For Ge3Sn (P-3m1), which biaxial strain in the (0001) plane brings the density to 5.16 g/cm³, within 0.02 g/cm³? We calculate it with PBE, using CP2K. Any run has to use one of 0, +1.5, +3 and +4.5 %. Settings in between are not available.

The first calculation is at +1.5 %, and it gives 5.03 g/cm³. So far the result is too low. The physics helps here: stretching a crystal usually lowers its density. Following that, we run 0 % and obtain 5.15 g/cm³. That lands within the tolerance around the target 5.16 g/cm³, and we stop.